## Which of the crystals that contain aluminium has the wanted longitudinal speed of sound

Which of 12 crystals that contain aluminium has a longitudinal speed of sound of 7.447 km/s, within 0.200 km/s? The longitudinal speed of sound is calculated for one candidate at a time. The calculations use SevenNet-l3i5 in SevenNet. The table below shows the known mean atomic mass of each candidate.

| candidate | mean atomic mass (u) |
|---|---|
| Al2Ga4PN5 (P1) | 36.2 |
| V6AlIn (Pm-3) | 55.9 |
| Al7Co5Pt2 (P2/m) | 62.4 |
| Ta2Al3Pt (P6_3/mmc) | 106.3 |
| ScAlGaInSe6 (R3) | 73.0 |
| AlB2N3 (Imm2) | 15.1 |
| Al5CuRu (P-6m2) | 42.8 |
| Al4CoNiRu2 (I4/mmm) | 53.5 |
| Ga3AlN4 (C2/m) | 36.5 |
| AlGa3In2N6 (P31m) | 45.8 |
| AlN (zinc blende) | 20.5 |
| AlGa4InN6 (P3m1) | 42.1 |

Among crystals that contain aluminium, a higher mean atomic mass mostly goes with a lower longitudinal speed of sound. Earlier results show this. We use it to pick the next candidate.

AlGa3In2N6 is calculated first. The result is 6.598 km/s.

That is too low. So the next crystal should have a lower mean atomic mass. The choice is Ga3AlN4, with a mean atomic mass of 36.5 u. It gives 7.376 km/s.

This is the crystal we were looking for.